### Screening crystals that contain tungsten for a chosen mean nearest-neighbour distance

The question is which of 13 crystals that contain tungsten has a mean nearest-neighbour distance of 2.541 Å within 0.020 Å. To answer it, we calculate the mean nearest-neighbour distance with PET-MAD-S 1.6+D3(BJ) in UPET 0.3.1, taking the candidates one by one.

To steer the search we use the mean atomic mass, which is already known for every candidate, as shown in the table below.

| candidate | structure | mean atomic mass (u) |
|---|---|---|
| W2TeSe3 | C2/m | 122 |
| W2TeSe3 | P-3m1 | 122 |
| CsWSbO6 | Imma | 59 |
| WMo3Se2S6 | Imm2 | 68 |
| WSeS | Pm | 98 |
| W3MoS8 | P-6m2 | 75 |
| WMo3S8 | Pmm2 | 61 |
| WMo2S6 | Cm | 63 |
| WS2 | P6_3/mmc | 83 |
| WMoTe2Se2 | Pmn2_1 | 115 |
| WMoSe4 | P-3m1 | 99 |
| WTeS | P-3m1 | 114 |
| W3MoS4O4 | Cm | 70 |

Since earlier results for crystals that contain tungsten mostly pair a higher mean atomic mass with a larger mean nearest-neighbour distance, we can use the mean atomic mass to steer the search among these candidates. Beginning with WS2, we find a mean nearest-neighbour distance of 2.408 Å. As the last result is too low, we pick WMoSe4, whose mean atomic mass of 99 u is higher, and find 2.527 Å. Since this is within the tolerance of the target, this crystal is the one we were looking for.